For MgZn2O3 (I-4m2), we look for the biaxial strain in the (100) plane at which the band gap equals 3.075 eV within 0.009 eV. Each run uses HSE06@PBE in GPAW. A relaxation with PBEsol precedes these calculations and fixes the crystal structures. We can run the calculation only at -1, 0, +1 and +2 %.

We begin at 0 % and obtain 3.245 eV. The value exceeds the target, and one point alone gives no direction. We therefore run at +1 % and find 3.165 eV.

A straight line through the last two runs reaches the target at about +2.1 %. The nearest available setting is +2 %, and it gives 3.081 eV. The value falls within the tolerance, which concludes the search.